This memo tracks a search: for In6Se5S (single layer), what biaxial strain in its plane brings the mean nearest-neighbour distance to 2.641 Å within 0.001 Å? Each run uses r2SCAN in VASP 6.6.1. Keep in mind that the calculations can only be done at -1, 0, +1 and +2 %.

Our first run is at 0 %. It comes out at 2.621 Å. So far the result is too low. We know that stretching a crystal usually moves its atoms apart, so that points to +1 % as the next setting. It gives 2.631 Å. A straight line through the last two runs reaches the target at about +2.0 %. The nearest available setting is +2 %, which gives 2.641 Å. That result is within the tolerance, which wraps up the search after three runs.